Question: which of the 9 crystals that contain yttrium has a Debye temperature of 350.61 K, within 20.00 K? I calculate the Debye temperature with PBE in Quantum ESPRESSO, one candidate at a time. Earlier calculations give the following volume per atom for the candidates:

```
candidate     structure  volume per atom (Å³)
YAuSn      half-Heusler                  25.5
Y3TiN4            Pm-3m                  13.5
YSc2In2N5          Immm                  12.8
Y2ZnCu          Heusler                  21.9
YTaO4          I4_1/amd                  15.0
YAlO3              P3m1                  12.6
YGa3N4            Pm-3m                  11.5
YScN2            P4/mmm                  13.2
YP          zinc blende                  31.1
```

I go by a trend from earlier results for crystals that contain yttrium: the ones with a larger volume per atom mostly have a lower Debye temperature. Run 1 is YP, giving 175.14 K. Below target, so I go to YAuSn, with a smaller volume per atom of 25.5 Å³, and get 239.04 K. Drawing a straight line through the last two points, I expect the target near a volume per atom of 15.7 Å³. I take YTaO4 (15.0 Å³) and get 341.69 K. That is the one. I stop here.